The question taken up next concerns PtBi2 (Pa-3): which share of Bi replaced by Sb gives it a volume per atom of 22.90 Å³, to within 0.10 Å³? It is settled by calculations with r2SCAN in VASP 6.6.1. Calculations are available at 0, 12.5, 62.5, 87.5 and 100 % and at no other settings.

Starting at 12.5 % gives a value of 25.52 Å³. Because one result cannot indicate the direction, and this one lies above the target, a second point at 62.5 % is calculated. It comes out at 24.00 Å³. Fitting a straight line to the last two runs gives an estimate of about 99 % for the target. With 100 % as the nearest available setting, the result is 22.90 Å³. That is close enough to the target of 22.90 Å³, so no further run is needed.